To find out which share of Ga replaced by Al gives Ga8As7P (Cm) a lattice parameter c of 13.995 Å, within 0.003 Å, we carry out a series of PBE calculations in CP2K 2026.2. Calculations are available only at the following settings: 0, 25, 62.5, 75 and 100 %.

We begin at 0 % and obtain 14.047 Å.

Starting at the limit of the range, the first run gave too high a value. The remaining settings all lie on one side of it. Of these, 25 % comes next. Its run gives 14.026 Å.

The last two runs, joined by a straight line, suggest about 62 %. We therefore try 62.5 %, the nearest available setting, which gives 14.006 Å.

A straight line through the last two runs reaches the target at about 83 %. The nearest available setting is 75 %, which gives 13.994 Å.

With that, the target is met within the tolerance, and the search ends.

For reference, all of the runs discussed so far are collected in the following table in the order in which they were made.

| share replaced (%) | c (Å) |
|---|---|
| 0 | 14.047 |
| 25 | 14.026 |
| 62.5 | 14.006 |
| 75 | 13.994 |